**Finding the biaxial strain in the (001) plane that gives NbVO5 (Cm) a chosen mean nearest-neighbour distance**

Problem: find the biaxial strain in the (001) plane for which the calculated mean nearest-neighbour distance of NbVO5 (Cm) lies within 0.0010 Å of 1.7442 Å. Method: PET-MAD-S 1.6, in UPET. Only the following settings are available for runs: -3.6, -2.4, -1.2 and 0 %.

The first run, at 0 %, gives 1.7591 Å. Here stretching a crystal usually moves its atoms apart. With the value so far too high, that places the next run at -2.4 %, and the result there is 1.7436 Å. This result is close enough to the target of 1.7442 Å, and we stop here after two runs.